This section finds the biaxial strain in the (001) plane at which the density of BaAl4 (I4/mmm) comes to 3.503 g/cm³, within 0.009 g/cm³, using calculations with LDA in GPAW. Calculations are available only at 0, +1.5, +3 and +4.5 %.

The first run, at 0 %, gives 3.635 g/cm³. So far the value is too high. It is known that stretching a crystal usually lowers its density, and this points to +1.5 % as the next setting. The calculation there gives 3.563 g/cm³. On a straight line through the last two runs, the target falls at roughly +2.8 %. The next run is therefore at +3 %, which gives 3.508 g/cm³. Since the value is now within the tolerance, no further runs are needed. The search took three runs in all.